Goal: a minimum direct gap of 3.143 eV, within 0.200 eV, among 15 crystals of four elements. Candidates are run singly with PBEsol in GPAW 26.7.0. The mean nearest-neighbour distance of each candidate is known from earlier calculations and is listed below.

```
candidate           mean nearest-neighbour distance (Å)
BaSn2PbO6 (I4mm)                                  2.175
Ba3HfTi2O9 (P4mm)                                 2.160
LaYAl2O6 (R32)                                    1.987
ZnSiCS (R3m)                                      2.034
KCSN (Pbcm)                                       1.733
K2Ca2BiAs (P4mm)                                  3.153
TlSn2SbO6 (Amm2)                                  2.096
Al2GaInSb4 (Pmm2)                                 2.671
GeSnTeS (R3m)                                     2.788
Rb2InAgCl6 (Fm-3m)                                2.754
SrAl2SnO6 (I-42m)                                 1.985
Ge6TeSe3S2 (P1)                                   2.573
ZrHfTi2O8 (P422)                                  1.919
Na3As2PI2 (Fmm2)                                  2.727
HfSn3Se2S6 (Cm)                                   2.570
```

For crystals of four elements, earlier results link a larger mean nearest-neighbour distance to a smaller minimum direct gap in most cases. This trend guides which candidate comes next.

The first candidate is BaSn2PbO6, with a minimum direct gap of 0.989 eV. The value is too low. KCSN, whose mean nearest-neighbour distance is smaller at 1.733 Å, gives 3.981 eV. The last two results, joined by a straight line, point to a mean nearest-neighbour distance of about 1.857 Å. Next is ZrHfTi2O8 (1.919 Å): 3.040 eV. This is close enough to 3.143 eV. The crystal sought has been found after three runs.